### Search among crystals that contain copper for a target density

This memo sets out a search among 11 crystals that contain copper for a density of 5.179 g/cm³ within 0.300 g/cm³, calculating one candidate at a time with PET-OMat-S in UPET. The mean atomic mass of each candidate is already known and is listed below.

| candidate | structure | mean atomic mass (u) |
|---|---|---|
| Cu3Au3Sn2 | P-6m2 | 127.4 |
| CeZnCu | Imm2 | 89.7 |
| AlGaCu2O4 | C2/m | 36.0 |
| InCu2 | P4/nmm | 80.6 |
| Al3FeNi3Cu | P4mm | 47.1 |
| Ni2Cu2Ir | R-3m | 87.3 |
| HfAlCu2 | P4mm | 83.1 |
| In2CuAuSn6 | C2 | 120.2 |
| CoCu6Pt | P4/mmm | 79.4 |
| Li2TiCu2S4 | I-42m | 35.2 |
| Al7Cu3Ir2Ru2 | P4mm | 69.0 |

In crystals that contain copper, earlier calculations show the density tending to be higher when the mean atomic mass is higher. Candidates are chosen with this in mind.

The first calculation, for CoCu6Pt, yields 10.765 g/cm³. Since the value is too high, the search moves to a lower mean atomic mass and takes Li2TiCu2S4 (35.2 u), which yields 3.208 g/cm³. The last two results, joined by a straight line, point to a mean atomic mass of about 46.7 u. Al3FeNi3Cu, with 47.1 u, is the closest remaining candidate and gives 6.669 g/cm³. The straight line through the two latest results meets the target at a mean atomic mass of about 42.0 u. Among the remaining crystals AlGaCu2O4, with 36.0 u, is closest, and its result is 5.530 g/cm³. Search closed after four runs. On the results to date and the rule used to guide the search, the required crystal should have a mean atomic mass between 35.2 u and 36.0 u. None of the candidates not yet tried falls within that range. The nearest result was that of AlGaCu2O4, at 5.530 g/cm³.